We searched 10 films with (110) faces that contain silicon for one with a work function of 3.79 eV, within 0.06 eV, computing the work function of each candidate in turn with r2SCAN in the unnamed code. From earlier calculations, the candidates have the following values of mean nearest-neighbour distance.

```
candidate      crystal structure    film  mean nearest-neighbour distance (Å)
VCoSi(110)          half-Heusler   3.8 Å                                 2.17
FeSi(110)              CsCl type   5.8 Å                                 2.34
NiSi2(110)              fluorite   9.6 Å                                 2.30
MoSiGe(110)                 I4mm  11.5 Å                                 2.56
NiPtSi2(110)              Pmc2_1   8.8 Å                                 2.30
Na2CdSi(110)               F-43m   9.9 Å                                 2.80
Zr3Si(110)                P4_2/n   7.7 Å                                 2.76
TiRu2Si(110)             Heusler  18.9 Å                                 2.55
TiFe2Si(110)             Heusler   8.0 Å                                 2.39
IrRuSiGe(110)               P4mm   8.2 Å                                 2.50
```

In earlier results for films with (110) faces that contain silicon, the work function was mostly smaller where the mean nearest-neighbour distance was larger. The search uses this as a guide. A first calculation for Na2CdSi(110) yields a work function of 2.65 eV. As this falls short of the target, we moved to IrRuSiGe(110), a crystal with a smaller mean nearest-neighbour distance (2.50 Å), which gives 4.96 eV. Too high, so a larger mean nearest-neighbour distance was needed next. Zr3Si(110), with a mean nearest-neighbour distance of 2.76 Å, yields 3.38 eV. The value is below the target, and the next candidate therefore has a smaller mean nearest-neighbour distance. For MoSiGe(110), with 2.56 Å, the result is 4.14 eV. Taken together, the results so far and the rule guiding the search place the wanted crystal at a mean nearest-neighbour distance between 2.56 Å and 2.76 Å, but none of the remaining untried candidates falls in that range. The closest result was that of MoSiGe(110), at 4.14 eV, so the search ends here after four runs without a match.